The aim was to find the pressure at which the lattice parameter b of Ta3Ru5W2 (P2/m) reached 2.986 Å, within 0.003 Å. This was determined by calculations with PET-OMat-S in UPET 0.3.1. Calculations could be carried out only at 0, 4, 8, 12 and 16 GPa.

The first run, at 0 GPa, gave 3.002 Å. The result up to this point was too high. Because pressure usually shortens the lattice parameters, the setting was changed to 8 GPa. This gave 2.972 Å.

A straight line through the last two runs reached the target at about 4.3 GPa. The nearest available setting, 4 GPa, gave 2.987 Å. This was within the tolerance, and the search ended.